### A screen of crystals of space group C2/m for a chosen mean nearest-neighbour distance

The task is to find, among 12 crystals of space group C2/m, a crystal whose mean nearest-neighbour distance is 2.297 Å, within 0.050 Å. Each candidate is calculated in turn with PBE+D3(BJ) as implemented in Quantum ESPRESSO 7.5. The mean atomic mass of each candidate is already known and is listed below.

| candidate | mean atomic mass (u) |
|---|---|
| LiBiCl4 | 60 |
| HgBiO2 | 110 |
| CuAsCl4 | 47 |
| CdSbTe3 | 123 |
| In2SeS | 85 |
| AlCl3 | 33 |
| NaBiCl4 | 62 |
| BiBr3 | 112 |
| CdHgI4 | 137 |
| LiPH2O2 | 12 |
| LiO8 | 15 |
| CuCl2 | 45 |

Among crystals of space group C2/m, a higher mean atomic mass has mostly gone together with a larger mean nearest-neighbour distance in earlier results, and the choice of candidates is guided by this.

Starting with LiPH2O2, we obtain a mean nearest-neighbour distance of 1.537 Å. Since the result is too low, the next candidate should have a higher mean atomic mass. We choose In2SeS, with 85 u, and obtain 2.612 Å. From the last two results, a linear estimate suggests a mean atomic mass of about 64 u. We therefore calculate NaBiCl4, whose mean atomic mass of 62 u is the closest left, and obtain 2.731 Å. The result for NaBiCl4 moved away from the target, against the rule of thumb, so the mean atomic mass is not all that counts. The search continues. Since the result is too high, the next candidate should have a lower mean atomic mass. We choose AlCl3, with 33 u, and obtain 2.330 Å. This value agrees with the target of 2.297 Å within the tolerance, so this crystal is the one looked for.